A worked search through crystals that contain tantalum for a given minimum direct gap

The task is to find which of 16 crystals that contain tantalum has a minimum direct gap of 6.23 eV, within 0.10 eV. For this, the minimum direct gap of one candidate after another is calculated with PBE0@PBE, using GPAW 26.7.0. Before these calculations, the crystal structures had been relaxed with PBE.

The mean atomic mass of each candidate is already known and is listed in the following table.

| candidate | mean atomic mass (u) |
|---|---|
| LuTaO4 (R-3m) | 70.0 |
| TaNO (C2/m) | 70.3 |
| TaAlO4 (I4_1md) | 45.3 |
| Ta3NbO10 (Pm) | 56.8 |
| Ta3NbO10 (Pmm2) | 56.8 |
| LaTaPb2O6 (Amm2) | 83.0 |
| YTaO4 (P-4m2) | 55.6 |
| TaSbO5 (Pm) | 54.7 |
| LiTaNbAgO6 (R3) | 48.5 |
| Ta2O5 (Pmm2) | 63.1 |
| NaLiTa2O6 (R3) | 48.8 |
| TaNbO5 (Pmn2_1) | 50.6 |
| NaLi3Ta2Nb2O12 (Cm) | 39.2 |
| TaAgS3 (R3c) | 77.0 |
| TaNbO5 (I4mm) | 50.6 |
| YTaNbAlO8 (P2) | 43.1 |

The choice of candidates can be guided by earlier results for crystals that contain tantalum. In those, the minimum direct gap was mostly smaller when the mean atomic mass was higher.

The first candidate is Ta3NbO10 (Pmm2), for which a minimum direct gap of 4.94 eV is obtained. The value is too low. The next candidate is therefore NaLi3Ta2Nb2O12, whose mean atomic mass of 39.2 u is lower, and 6.27 eV is found for it. Since the result is close enough to the target, 6.23 eV, this crystal is taken as the answer.